I have 15 crystals of space group I4/m that contain oxygen to choose from and want one with a volume per atom of 14.2 Å³, within 0.1 Å³. The volume per atom is calculated with PBEsol in VASP, candidate by candidate. I do not need to calculate the mean atomic mass. It is known for all candidates and listed here.

```
candidate  mean atomic mass (u)
Sr2TiIrO6                  51.1
La2AlBiO6                  61.0
Ca2TaBiO6                  56.6
Ca2ScVO6                   27.2
ZrO2                       41.1
TiSnPb2O6                  67.7
MgMoPb2O6                  63.1
Ba2ZrHfO6                  64.0
Ba2CaTeO6                  53.8
Sr2NiWO6                   51.4
Sr2CoReO6                  51.6
Sr2TaGaO6                  52.2
Ca2ScPO6                   25.2
Sr2ZrPbO6                  57.0
Y2ScAlO6                   34.6
```

I choose the next candidate using a trend from earlier results: in crystals of space group I4/m that contain oxygen, a higher mean atomic mass mostly comes with a larger volume per atom.

The first candidate is Ca2TaBiO6. Its volume per atom comes out as 14.0 Å³. To bring the value up, I go to a crystal with a higher mean atomic mass: Sr2ZrPbO6 (57.0 u). It gives 14.2 Å³. That matches the target of 14.2 Å³, and I stop after two runs.